**Finding the pressure at which SnSbF (P-6m2) reaches a target Fermi velocity**

The question here is at which pressure the Fermi velocity of SnSbF (P-6m2) reaches 7.618 ×10⁵ m/s, within 0.030 ×10⁵ m/s. Calculations with PBEsol in GPAW are used to answer it. The crystal structures had been relaxed beforehand with PBE+D3(BJ). Within this work, runs are possible at 0, 2, 4 and 8 GPa and at no other settings.

With 0 GPa as the first setting, the result is 6.925 ×10⁵ m/s. Because the opening run already used the outermost setting and came out too low, the search could move in one direction only. The next run used 4 GPa, with the result 7.329 ×10⁵ m/s. A straight line through the last two runs reaches the target at about 6.9 GPa. The nearest available setting is 8 GPa, and it gives 7.603 ×10⁵ m/s. With this value inside the tolerance, the search is complete after three runs.